## The biaxial strain in the (0001) plane at which Ni2RuSi6 (P-3m1) reaches a given volume per atom

At what biaxial strain in the (0001) plane does the volume per atom of Ni2RuSi6 (P-3m1) come to 14.027 Å³, within 0.020 Å³? This is answered by calculations with PBEsol, carried out in VASP. The settings covered by the runs are 0, +0.8, +1.6 and +2.4 %. No other settings can be checked with this data.

Starting at 0 %, the calculation gives 13.600 Å³. The current value is too low, and stretching a crystal usually gives it more volume. The search therefore moves to +1.6 %, which gives 13.887 Å³. A linear estimate from the last two runs gives about +2.38 %. The next run is therefore at +2.4 %, the nearest available setting, and the result is 14.039 Å³. The result is within the tolerance, so the search stops here.